The question for this part of the work was at what shear strain between [100] and [010] the mean nearest-neighbour distance of Co2NiCu (Imm2) comes to 2.492 Å, within 0.001 Å. We answered it with EAM calculations in LAMMPS. Our runs are restricted to 0, +1.2, +2.4 and +3.6 %, which means any answer must come from among these points.

The first run, at 0 %, gave 2.505 Å. Since the first result was too high and had come from a setting at the edge of the range, every remaining candidate lay on a single side of it. The search moved to +2.4 %, and this run gave 2.491 Å.

That is close enough to the target of 2.492 Å, and no further runs were needed. By interpolation between the runs, exactly 2.492 Å corresponds to a setting of about +2.23 %.